This section determines, by LDA calculations in SIESTA, the pressure that brings the mean nearest-neighbour distance of GeSn2C (P-4m2) to 2.313 Å within 0.003 Å. The set of permitted settings is restricted to 0, 2, 4 and 6 GPa.

The first run, at 0 GPa, gives 2.350 Å. The setting 2 GPa is chosen next, since the value so far is too high and pressure usually brings the atoms closer together. The calculation at 2 GPa gives 2.330 Å. The linear estimate based on the last two runs is 3.7 GPa. At 4 GPa, the nearest setting available, the result is 2.313 Å. The tolerance is met, and no further runs are needed. The search took three runs.

Every run from the preceding description appears in the table below, in sequence.

```
pressure (GPa),mean nearest-neighbour distance (Å)
0,2.350
2,2.330
4,2.313
```